The question is which biaxial strain in the (001) plane brings the in-plane stress of ZnAu (CsCl type) to -0.343 GPa, within 0.030 GPa. Calculations with PET-MAD-S 1.6 in UPET answer it. The available settings are -2, -1, +1 and +2 %. No others can be run.

First setting: +1 %. Result: 0.218 GPa.

The value so far is too high. It is known that more stretching needs more tensile stress. This points to -2 %. The run there gave -0.408 GPa.

The runs at -2 % and +1 % bracket the target. So -1 %, in between, comes next. It gives -0.237 GPa.

The search ends without a match. The target of -0.343 GPa lies between the results for -2 % and -1 %. Both results fall outside the tolerance. -2 % comes closest, with -0.408 GPa. Linear interpolation puts the target at about -1.6 %.